Biaxial strain in the (001) plane required for a target density of HfTiV2N4 (P2/m)

At which biaxial strain in the (001) plane does the density of HfTiV2N4 (P2/m) reach 8.22 g/cm³, within 0.02 g/cm³? Calculations with MACE-MPA-0 in MACE answer this. Runs can be performed at 0, +1, +2 and +3 % and at no other setting.

The search begins at +3 %, giving 8.02 g/cm³. Because stretching a crystal usually lowers its density, a value that is too low calls for a move to +1 %. That setting gives 8.19 g/cm³.

The last step went the right way but not far enough, so the next run is at 0 %, further on. It gives 8.27 g/cm³. No setting meets the tolerance. The target 8.22 g/cm³ lies between the results for 0 % and +1 %, but neither is close enough. The nearest is +1 %, with 8.19 g/cm³. Linear interpolation reaches the target at about +0.6 %.